Among 8 films that contain tin, we search for one with an ionisation energy of 5.45 eV within 0.09 eV. Candidates are computed one by one using r2SCAN+D3(BJ) in the unnamed plane-wave code. From earlier calculations, the mean nearest-neighbour distance of every candidate is already known and is given in the following table.

```
candidate	crystal structure	film	mean nearest-neighbour distance (Å)
SiGeSnN4(010)	P2_1/m	7.8 Å	1.7695
SnO2(101)	rutile	10.8 Å	2.0218
BeSnP2(110)	I-42d	7.6 Å	2.2262
Sr2HfSnO6(100)	I4/m	5.6 Å	2.0787
Li2SnF6(10-10)	P-31m	17.5 Å	1.9570
Ag2SnSeS2(100)	Cmc2_1	6.1 Å	2.4237
Mg2SnS3(10-10)	P-3m1	9.8 Å	2.4786
Zn2GeSnAs4(100)	I-4	14.4 Å	2.4439
```

Within films that contain tin, previous results link a larger mean nearest-neighbour distance mostly to a lower ionisation energy. The next candidate is chosen with this in mind.

1. First in line is Mg2SnS3(10-10), with an ionisation energy of 4.30 eV.
2. A smaller mean nearest-neighbour distance is needed, and BeSnP2(110) (2.2262 Å) is calculated next, returning 5.47 eV.

Since this agrees with the target of 5.45 eV, the search ends with this crystal.